You vary the strain along [1-100] under uniaxial stress for HfPtSnSe6 (P3m1) until its mean nearest-neighbour distance comes to 2.629 Å within 0.001 Å. The calculations run in VASP with PBE+D3(BJ). You can run the calculation only at -1, 0, +1 and +2 %.

The first run, at 0 %, gives 2.637 Å.

So far the result is too high. We know that stretching a crystal usually moves its atoms apart. This tells us which side to search, and the next run uses −1 %, which gives 2.629 Å. The value is within the tolerance, and the search ends after two runs.